The question here is which of 11 crystals of space group P3m1 has a band gap of 0.70 eV, within 0.03 eV, where the band gap is calculated with LDA in CP2K one candidate at a time. The geometries were taken from an earlier relaxation with PBE. The following table lists the mean atomic mass of all candidates, which is already available.

| candidate | mean atomic mass (u) |
|---|---|
| InAlN2 | 42 |
| MgZnCdO3 | 42 |
| TiVCrN3 | 32 |
| Cd2SeS | 84 |
| AlGaBAs3 | 55 |
| ZnHg2Te2S | 126 |
| Ga3InN4 | 48 |
| In2CO | 64 |
| AlGaBP3 | 33 |
| KNaGe7 | 63 |
| AlGaBN3 | 25 |

To pick candidates, we rely on what earlier results for crystals of space group P3m1 show: those with a higher mean atomic mass mostly have a smaller band gap.

The first candidate is KNaGe7, and its band gap comes out as 0.00 eV. Because the result is too low, we choose InAlN2 next, whose mean atomic mass of 42 u is lower. Its value is 0.70 eV. With this result the search is complete, as this crystal is the one we set out to find.